**Finding the share of S replaced by O that gives BeS (zinc blende) a chosen volume per atom**

Task: find the share of S replaced by O that brings the volume per atom of BeS (zinc blende) to 12.03 Å³. The result may deviate by 0.40 Å³. We compute with PBEsol in the unnamed code. The search is limited to the settings 0, 25, 75 and 100 %.

At 100 %, the first run yields 6.85 Å³.

An extreme setting was tried first. The value there is too low. Only one direction is left open. Setting 75 % is run next. It yields 8.54 Å³.

Draw a straight line through the last two points. It meets the target near 23 %. At 25 %, the closest setting, we get 12.05 Å³.

This is close enough. The search is complete after three runs.